The question here is at which strain along [010] under uniaxial stress the transverse strain of Ti2V2Si3Ge (Pm) reaches −0.3 %, to within 0.1 %. We answer it with r2SCAN calculations in VASP. Keep in mind that the search is limited to the settings -2, -1, +1 and +2 %, because runs can only be carried out at these.

Our first calculation is at −2 %. The result is 0.7 %. The result so far is too high. Since a crystal that is stretched in one direction usually shrinks across it, the next setting should lie on the side that corrects this, so we ran −1 %, which gave 0.3 %. Drawing a straight line through the last two results, we expect the target near +0.5 %. We take the closest setting we can, +1 %, and get −0.3 %. This result meets the target within the tolerance, so we stopped the search at this point.